I searched 13 crystals that contain zirconium for a minimum optical phonon frequency of 28 cm⁻¹, allowing 3 cm⁻¹. The calculations were made with PET-OMat-S+D3(BJ) in UPET, one candidate after another.

Earlier calculations provide the volume per atom for all of the candidates, which I list here.

| candidate | structure | volume per atom (Å³) |
|---|---|---|
| ZrHf2Se2S4 | P3m1 | 22.49 |
| ZrHf3S8 | P-3m1 | 21.58 |
| Zr3Si3N8 | R3 | 11.71 |
| ZrSiTe | P4/nmm | 20.26 |
| ZrTiCo2P2 | P-4m2 | 13.97 |
| ZrTiSe2S2 | P3m1 | 21.34 |
| ZrSn4S10 | P-3m1 | 22.45 |
| ZrHfSnSe6 | P3m1 | 24.85 |
| ZrS3 | P2_1/m | 20.15 |
| ZrZnI6 | R3 | 36.44 |
| ZrVSnS6 | P3m1 | 20.38 |
| ZrPI | P3m1 | 26.67 |
| ZrSnSe2S2 | Pm | 23.88 |

Among crystals that contain zirconium, a larger volume per atom has mostly gone together with a lower minimum optical phonon frequency in earlier results, and this guided the search.

1. The first calculation, for ZrSnSe2S2, gave 48 cm⁻¹.
2. To bring the value down, the next crystal needed a larger volume per atom. I took ZrPI, with 26.67 Å³, and the result was 92 cm⁻¹.
3. This went against the rule of thumb: with ZrPI, the value moved further from the target. Evidently the volume per atom is not the only factor, and I continued. As the value was too high, I moved to ZrZnI6, whose volume per atom of 36.44 Å³ is larger. It gave 27 cm⁻¹.

The search can stop here, as this crystal matches the target value, 28 cm⁻¹.